To identify which of 12 crystals of three elements has an elastic constant C13 of 41.1 GPa within 3.0 GPa, we calculate the candidates one at a time with PBEsol in SIESTA 5.4.2. For each candidate, the mean nearest-neighbour distance is known from earlier calculations and appears in the table below.

\begin{tabular}{lrr}
\hline
candidate & structure & mean nearest-neighbour distance (Å) \\
\hline
In3AsP2 & I-4m2 & 2.5816 \\
Sn2SeS & R-3m & 2.9215 \\
AgInTe2 & I-42d & 2.7650 \\
NiCu6Pt & P4/mmm & 2.5008 \\
CuBiO2 & R-3m & 1.9577 \\
KSnP & P6\_3mc & 2.8271 \\
BaPb2P2 & P-3m1 & 2.8886 \\
LaScO3 & P3m1 & 2.1832 \\
RbLuTe2 & R-3m & 3.1658 \\
BaPb2As2 & P-3m1 & 3.0105 \\
ScInO3 & R3m & 2.0826 \\
Mg2TeS & P4/mmm & 2.8017 \\
\hline
\end{tabular}

In earlier results for crystals of three elements, the elastic constant C13 is mostly lower where the mean nearest-neighbour distance is larger. This guides which candidate we examine next.

The first candidate, RbLuTe2, gives 20.8 GPa. Since the result is too low, the next candidate has a smaller mean nearest-neighbour distance. For BaPb2As2 (3.0105 Å), we obtain 27.4 GPa. A linear estimate from the last two points suggests a mean nearest-neighbour distance near 2.6881 Å. The closest remaining candidate is AgInTe2, at 2.7650 Å, giving 42.2 GPa. With this result, the search finds the crystal that matches the target of 41.1 GPa.